Surface energy of ZrCo2Si2 (I4/mmm) as a function of thickness of a film with (100) faces

Sought here is the thickness of a film with (100) faces at which ZrCo2Si2 (I4/mmm) attains a surface energy of 2.898 J/m², within 0.002 J/m², as calculated with PBEsol in Quantum ESPRESSO 7.5. For this search, the permitted settings are 3.7, 5.6, 7.4 and 9.3 Å and no others.

At 9.3 Å, the first run gives 2.904 J/m².

Because the opening run already used the outermost setting and came out too high, the search could move in one direction only. The next run used 7.4 Å, with the result 2.898 J/m². The target of 2.898 J/m² is met within the tolerance, and no further runs are needed.